# Finding the biaxial strain in the (001) plane that gives YSc2InN4 (P2/m) the wanted minimum direct gap

The goal is a minimum direct gap of 1.203 eV for YSc2InN4 (P2/m), with a tolerance of 0.002 eV, and the setting we vary is the biaxial strain in the (001) plane. Each run is an r2SCAN calculation in VASP. The set of possible runs is limited to 0, +1.2, +2.4 and +3.6 %.

Our first setting is +2.4 %, and it gives 1.154 eV. The result is too low. To find out which direction helps, we make a second run at +3.6 %, which comes out at 1.104 eV. A linear estimate from the last two points puts the target near +1.2 %. So we go to +1.2 %, the closest available setting, and get 1.199 eV. That went the right way without reaching the target. Going further, to 0 %, gives 1.210 eV. Here we run out of settings. The target, 1.203 eV, falls between the results for 0 % and +1.2 %, which sit next to each other in the list, yet both miss the tolerance. The nearest is +1.2 % with 1.199 eV, and a linear estimate between them puts the target at roughly +0.8 %.